We require the strain along [11-20] under uniaxial stress that brings the mean nearest-neighbour distance of Re4As6S3 (R3m) to 2.3845 Å (tolerance 0.0004 Å). Runs were made with GPAW 26.7.0 at the PBEsol level. Calculations can only be run at the following settings: -2, -1, 0, +1 and +2 %.

The initial run was made at 0 % and gave 2.3829 Å. The result stands too low, and stretching a crystal usually moves its atoms apart. On that basis +2 % is chosen next and gives 2.3865 Å. A straight line through the last two runs suggests +0.9 %. The nearest setting that can be used is +1 %, giving 2.3846 Å. That is close enough to the target, and the search stops at this point.